This search looked for a crystal among 15 sulfur-doped crystals whose change in volume per atom was 4.6 % to within 0.2 %. Each candidate was calculated separately with LDA in VASP 6.6.1.

For each candidate, distance to the site's neighbours was available from earlier calculations and is shown here.

```
candidate    crystal structure                                                                defect  mean distance to neighbours (Å)
Ga2AsP                     R3m                                             S-doped, cell of 32 atoms                             2.43
Sc2ZrAs2Se2               Pmmm                                             S-doped, cell of 28 atoms                             2.58
SiGe                      P3m1                                             S-doped, cell of 24 atoms                             2.47
Al5AsP4                    R3m                                             S-doped, cell of 40 atoms                             2.41
PdTeSe                    P3m1                                             S-doped, cell of 27 atoms                             2.46
ZnGeN2                     R3m                                             S-doped, cell of 28 atoms                             2.31
Hf2SnC                P6_3/mmc                                             S-doped, cell of 32 atoms                             2.41
ZnCdSe2                   P3m1                                             S-doped, cell of 36 atoms                             2.40
GaInSbAs                  P3m1                                             S-doped, cell of 36 atoms                             2.59
Al3SbAsP                  P3m1                                             S-doped, cell of 24 atoms                             2.48
WMoC2                    P-3m1                                             S-doped, cell of 36 atoms                             2.31
YSc2AlN4                  Pmmm                                             S-doped, cell of 32 atoms                             2.40
Mg2SiGeN4                   Pc                                             S-doped, cell of 32 atoms                             2.33
ZrHfCN                    P3m1                                             S-doped, cell of 36 atoms                             2.43
AlSb                  wurtzite  S-doped, +2.25% biaxial strain in the (0001) plane, cell of 36 atoms                             2.52
```

The choice was guided by earlier results for sulfur-doped crystals: in most of them, a larger distance to the site's neighbours came with a smaller change in volume per atom.

Starting with S-doped PdTeSe, the result was -0.7 %.

Since the last result fell short of the target, S-doped ZnGeN2 was tried next, as its distance to the site's neighbours of 2.31 Å was smaller. It gave 5.7 %.

A straight line through the last two results gave about 2.34 Å for the distance to the site's neighbours at the target. The candidate left closest to this was S-doped Mg2SiGeN4, at 2.33 Å, and it gave 4.5 %.

The tolerance was met with this crystal, and the search ended.